This record asks which of 10 crystals of space group P4/mmm that contain palladium has a shear modulus of 67.9 GPa, to within 2.0 GPa. The shear modulus is calculated for one candidate at a time with PET-OMat-S in UPET. Earlier calculations give the following values of formation energy for the candidates:

| candidate | formation energy (eV/atom) |
|---|---|
| Nb6PdPt | -0.201 |
| Ta6PdPt | -0.199 |
| Ni3Pd | 0.031 |
| PdIrSi2 | -0.259 |
| Y2CdPdSn4 | -0.557 |
| HfFePd6 | -0.495 |
| Fe2Pd5Pt | -0.129 |
| HfAlPd6 | -0.771 |
| Mn5Co4Pd | -0.071 |
| InFePd6 | -0.274 |

The choice was guided by earlier results for crystals of space group P4/mmm that contain palladium: where the formation energy is higher, the shear modulus is mostly higher as well.

First candidate: Nb6PdPt, 50.0 GPa. To bring the value up, a candidate with a higher formation energy is needed. Ni3Pd, whose formation energy is 0.031 eV/atom, gives 76.3 GPa. Draw a straight line through the last two results. It reaches the target near a formation energy of -0.043 eV/atom. The closest remaining candidate is Mn5Co4Pd (-0.071 eV/atom), and it gives 78.8 GPa. The result for Mn5Co4Pd moved away from the target, against the rule of thumb, so formation energy does not decide the matter on its own. The search continues. With the result too high, the next choice is Ta6PdPt, which has a lower formation energy (-0.199 eV/atom). The calculation gives 59.4 GPa. Taking the last two results as points on a straight line places the target at a formation energy near -0.143 eV/atom. With -0.129 eV/atom, Fe2Pd5Pt is the nearest remaining candidate. It gives 68.3 GPa. As this is close enough to the target of 67.9 GPa, no further crystals were examined.